**Which biaxial strain in the (001) plane gives Cu3Ag3Sn2 (Pmm2) the wanted volume per atom**

To find the biaxial strain in the (001) plane that gives Cu3Ag3Sn2 (Pmm2) a volume per atom of 16.35 Å³ within 0.02 Å³, I ran PBEsol calculations in VASP. Runs are possible only at -2, -1, 0, +1 and +2 %.

I started at -2 %, which gives 15.99 Å³. The value so far is too low. Since stretching a crystal usually gives it more volume, the next run was 0 %, which gave 16.14 Å³. A straight line through the last two runs reaches the target at about +2.8 %. The nearest available setting is +2 %, which gives 16.35 Å³. This lies within the tolerance of the target, which ends the search.